### Biaxial strain in the (001) plane as a handle on the in-plane stress of VWO5 (Pmn2_1)

So, for VWO5 (Pmn2_1), we're looking for the biaxial strain in the (001) plane where the in-plane stress comes out at -3.2 GPa, within 0.7 GPa. Each run is a MACE-MPA-0 calculation in MACE. The runs available to us cover -2.4, -1.2, +1.2 and +2.4 %, and nothing in between.

The first run, at -2.4 %, gives -8.1 GPa.

So far the result is too low. We know that more stretching needs more tensile stress. That points us to +1.2 %, which comes out at 2.8 GPa.

If the change were linear, the target would be at about -0.8 %. Nearest to that is -1.2 %, and the run there gives -3.7 GPa.

That is within the tolerance, so we stop.